### Density across crystals that contain oxygen: looking for a match to the target

The goal here is to find, among 16 crystals that contain oxygen, one with a density of 6.4 g/cm³, within 0.1 g/cm³. Candidates were calculated one after another with PBE+D3(BJ) in SIESTA 5.4.2.

For each candidate the mean atomic mass is already known. It is listed here.

| candidate | structure | mean atomic mass (u) |
|---|---|---|
| Ag2Bi2SO3 | Imm2 | 89.22 |
| ZnCO3 | R-3c | 25.08 |
| MgZn2SnO4 | C2/m | 42.22 |
| SiO2 | fluorite | 20.03 |
| SrSnO3 | cubic perovskite | 50.87 |
| Mg7ZnO8 | P2/m | 22.72 |
| MgZnO2 | P3m1 | 30.42 |
| MgSnO2 | Imma | 43.75 |
| Mg3HgO4 | Cmmm | 42.19 |
| Mg2ZnO3 | P-3m1 | 27.00 |
| CdSnO2 | Imma | 65.78 |
| GeO2 | P3_221 | 34.88 |
| GaIn3O6 | R3 | 51.02 |
| Bi2IClO2 | Pmn2_1 | 102.05 |
| ZnCdSiGeO6 | R3 | 37.45 |
| Mg2SnH2O5 | Imm2 | 24.93 |

For crystals that contain oxygen, previous calculations suggest a simple rule: where the mean atomic mass is higher, the density is mostly higher. The next candidate is picked accordingly. The search begins with ZnCdSiGeO6, which gives 6.0 g/cm³. Below the target, so the search turns to a higher mean atomic mass. For MgSnO2, with a mean atomic mass of 43.75 u, the result is 4.4 g/cm³. Contrary to the rule of thumb, MgSnO2 took the value further from the target. The mean atomic mass is evidently not the only factor, so the search carries on. Since the value is too low, the next candidate should have a higher mean atomic mass. That is CdSnO2, at 65.78 u, and it yields 6.4 g/cm³. That settles it. This crystal is the one looked for, after three runs in total.